Using MACE 0.3.16 and MACE-MPA-0, the formation energy of 12 crystals that contain gallium is calculated one candidate at a time until a value of -0.46 eV/atom within 0.03 eV/atom is found. The table below lists the volume per atom of each candidate, taken from earlier calculations.

```
candidate     structure  volume per atom (Å³)
Ga3AlN4            C2/m                  9.40
Li2TaVGa2S8        C2/m                 19.28
Ga3In5Sb4P4          Pm                 28.82
Al3Ga3As4P2      Pmn2_1                 22.56
Ga2BiAs             R3m                 28.51
Sc2AlGaN4           I-4                 12.82
Ti3Ga          P6_3/mmc                 16.41
AlGa2InSbAs3         Cm                 26.50
YGaInN3            C2/m                 12.73
LiZnGa2            P2/m                 16.00
ScAlGaBN4          Aem2                 10.21
Al3Ga2InSb6          Pm                 30.83
```

The choice is guided by earlier results for crystals that contain gallium, in which a larger volume per atom mostly came with a higher formation energy. The first candidate is Ga2BiAs, with a calculated formation energy of -0.11 eV/atom. A smaller volume per atom is sought because the last value is too high. The candidate Al3Ga3As4P2 (22.56 Å³) is taken and gives -0.45 eV/atom. The crystal sought is thereby found, and no further candidates are examined.